Among 11 point defects in crystals that contain nitrogen, we seek one whose defect formation energy is 3.5 eV, within 0.2 eV. Calculations with LDA in VASP check the candidates one at a time. Earlier calculations supply one number per candidate: its outward shift of the neighbours. The table gives these numbers.

```
candidate	crystal structure	defect	mean outward shift of neighbours (Å)
Nb3Ga3N8	P-6	N vacancy (next to 3 Ga), cell of 27 atoms	-0.12
HfMoCN	P3m1	Hf vacancy, cell of 35 atoms	0.08
Si3N4	P6_3/m	N vacancy (site 2 of 2), cell of 27 atoms	-0.11
ZrN	NiAs type	N vacancy, cell of 35 atoms	0.04
HfNbN2	P-3m1	N vacancy (next to 6 Hf), cell of 31 atoms	0.02
Ga7InN8	P3m1	In-on-Ga antisite (site 7 of 7), cell of 48 atoms	0.16
AlGaB2N4	P3m1	N vacancy (next to 4 B), cell of 31 atoms	0.17
GaInN2	P3m1	Ga vacancy (site 1 of 3), cell of 35 atoms	0.32
NbAlN2	R-3m	Nb vacancy, cell of 27 atoms	0.03
YScInN3	P3m1	Y vacancy, cell of 23 atoms	0.14
TaNbCN	R3m	C vacancy, cell of 27 atoms	-0.02
```

For point defects in crystals that contain nitrogen, earlier results point one way. When the outward shift of the neighbours is larger, the defect formation energy is mostly higher too. That helps decide which candidate to try.

The N vacancy in Nb3Ga3N8 comes first. It gives 2.1 eV.

Too low. The N vacancy in Si3N4 has a larger outward shift of the neighbours, namely -0.11 Å, so it comes next. It gives 3.4 eV.

That is close enough to 3.5 eV. The search among the crystals ends here.